Ge5Sn (Cm): the pressure needed for a wanted mean nearest-neighbour distance

The aim is to find the pressure at which Ge5Sn (Cm) has a mean nearest-neighbour distance of 2.443 Å, to within 0.001 Å. I use LDA in CP2K. Runs are available at 0, 0.5, 1, 1.5 and 2 GPa and at no other settings.

The first run, at 0 GPa, gives 2.449 Å. My current result is too high, and pressure usually brings the atoms closer together. I therefore chose 1 GPa and obtained 2.437 Å. From a straight line through the last two points, the target lies at roughly 0.50 GPa. I use 0.5 GPa and get 2.443 Å. It matches the target of 2.443 Å within the tolerance. Search complete.